Selection of a crystal with a chosen minimum direct gap from crystals of space group Imm2

The search concerns 14 crystals of space group Imm2. The aim is to find one with a minimum direct gap of 1.208 eV ± 0.200 eV, calculating the candidates one at a time with mBJ in VASP 6.6.1. All structures had been relaxed with PBEsol before these calculations.

Known values of mean atomic mass for the candidates are listed below.

| candidate | mean atomic mass (u) |
|---|---|
| CsInP2S6 | 50.2 |
| Si9Sn | 37.1 |
| Mg2Hg3Te5 | 128.8 |
| TiSnPb2O6 | 67.7 |
| CdHg2Se3 | 125.1 |
| LaScAl2O6 | 33.4 |
| CsAgP2S6 | 49.5 |
| YScGaN3 | 40.9 |
| YScAl2O6 | 28.4 |
| SrSi6N8 | 24.5 |
| AlBi3O6 | 75.0 |
| CdHg2Te3 | 149.4 |
| CdHg2S3 | 101.6 |
| ScAl2InO6 | 31.0 |

Earlier results for crystals of space group Imm2 show that those with a higher mean atomic mass mostly have a smaller minimum direct gap. This guides the choice.

The first candidate is CsAgP2S6. Its minimum direct gap comes out as 1.664 eV.

To bring the value down, a candidate with a higher mean atomic mass is taken: TiSnPb2O6, at 67.7 u. The result is 2.966 eV.

TiSnPb2O6 does not follow the expected trend, since its result lies further from the target. The mean atomic mass is not the only influence. The search is continued. A value above the target calls for a higher mean atomic mass. The choice is CdHg2S3, whose mean atomic mass is 101.6 u, and its result is 1.245 eV.

The result matches the target of 1.208 eV within the tolerance. This crystal is the one looked for.